**Solution sheet: pressure and the band gap of TiGeO4 (P-4m2)**

At which pressure does the band gap of TiGeO4 (P-4m2) reach 1.943 eV, within 0.006 eV? Calculations with PBE in VASP answer this. Runs are possible only at 0, 2, 4 and 8 GPa.

The calculation at 0 GPa comes first. It gives 1.921 eV. Run one used an end setting and came out too low. That leaves settings on one side only. Next is 4 GPa, which gives 1.973 eV. A straight line through the last two runs reaches the target at about 1.7 GPa. The nearest available setting is 2 GPa. It gives 1.947 eV. This is within the tolerance. The search ends.